### Exercise: tuning the transverse strain of TaO2F (P4/mmm) through the strain along [110] under uniaxial stress

The task is to find the strain along [110] under uniaxial stress that brings the transverse strain of TaO2F (P4/mmm) to 0.39 %, within 0.05 %. Each run is a calculation with PET-OMAD-S in UPET 0.3.1. The calculations are limited to the settings -1.5, -0.75, +0.75 and +1.5 %.

At +0.75 %, the calculation gives −0.26 %.

We have a value that is too low. It is known that a crystal that is stretched in one direction usually shrinks across it. That points the search toward −0.75 %. With −0.75 % we obtain 0.27 %.

The last step went the right way, but not far enough. We continue to −1.5 %. This gives 0.52 %.

The settings −1.5 % and −0.75 % are neighbours. The target 0.39 % lies between their results. Neither result is within the tolerance, however. The closer of the two is −0.75 %, with 0.27 %. A straight line between the two results reaches the target at about −1.11 %.